At which biaxial strain in the (001) plane does the band gap of Zr3HfO8 (P-4m2) come to 3.82 eV, to within 0.02 eV? This question is addressed through PBE calculations carried out in CP2K. The available settings are limited to 0, +0.75, +1.5 and +2.25 %, and calculations at intermediate values are not possible.

The initial run was made at 0 % and produced 4.10 eV.

The first run used the setting at one end of the range, and its value came out too high. That leaves only the settings on one side, so +1.5 % is tried next. It gives 3.81 eV. This value agrees with the target of 3.82 eV within the tolerance, and the search ends here.